Using PET-OMat-S in UPET, the mean nearest-neighbour distance is calculated for candidates from a set of 14 crystals that contain palladium, one after another, until one reaches 2.797 Å within 0.010 Å.

Before the search, the mean atomic mass of all candidates is known. The values are given below.

| candidate | structure | mean atomic mass (u) |
|---|---|---|
| ZrPdTe4 | P-3m1 | 118.01 |
| Co5Ni4Pd | P3m1 | 63.59 |
| Ni2Pd4Si3 | Amm2 | 69.70 |
| Pd3Si2 | P-6m2 | 75.09 |
| FePd3 | Pmmn | 93.78 |
| Ag2AuPdSn2 | P4/nmm | 126.09 |
| Pd5Pt3Se8 | P1 | 109.32 |
| PdPb | NiAs type | 156.81 |
| Fe2CoPd | I4/mmm | 69.26 |
| ZrPd5 | F-43m | 103.89 |
| Co5Pd3 | C2/m | 76.74 |
| Co5Pd | Amm2 | 66.85 |
| Fe8Co4Ni3Pd | Pmm2 | 60.31 |
| Fe3Co10Pd | P3m1 | 61.66 |

Earlier results for crystals that contain palladium indicate that the mean atomic mass and the mean nearest-neighbour distance mostly rise together. Candidates with a higher mean atomic mass are therefore expected to have a larger mean nearest-neighbour distance. The first calculation is made for Pd3Si2 and yields 2.502 Å. The result lies below the target, so the search turns to Ag2AuPdSn2, whose mean atomic mass of 126.09 u is higher. Its calculated value is 2.802 Å. Since this result is within the tolerance of the target value, the search among the candidates is complete.